To identify which of 11 crystals of two elements had a band gap of 0.28 eV within 0.03 eV, the candidates were calculated individually with PW91 in VASP. Before these calculations, the structures were relaxed with PBE. Values of the mean atomic mass, already known for every candidate, are given in the table below.

| candidate | structure | mean atomic mass (u) |
|---|---|---|
| PdSi | Pnma | 67.25 |
| SnC | P6_3mc | 65.36 |
| FeCo | P2_1/m | 57.39 |
| Mg2Ge | antifluorite | 40.41 |
| RuSi | P2_13 | 64.58 |
| Si5Ge3 | P3m1 | 44.79 |
| InBi | CsCl type | 161.90 |
| AgAu | P4/mmm | 152.42 |
| ScN | P6_3/mmc | 29.48 |
| MoGe2 | Pnma | 80.40 |
| AlN | wurtzite | 20.49 |

Earlier results for crystals of two elements showed that those with a higher mean atomic mass mostly had a smaller band gap, and this guided the choice of candidates.

For FeCo, the first candidate, the calculated band gap was 0.00 eV. The value lay below the target, so the search moved to a lower mean atomic mass. For Si5Ge3, with 44.79 u, the calculation gave 0.29 eV. The crystal was therefore the one sought, and the search concluded.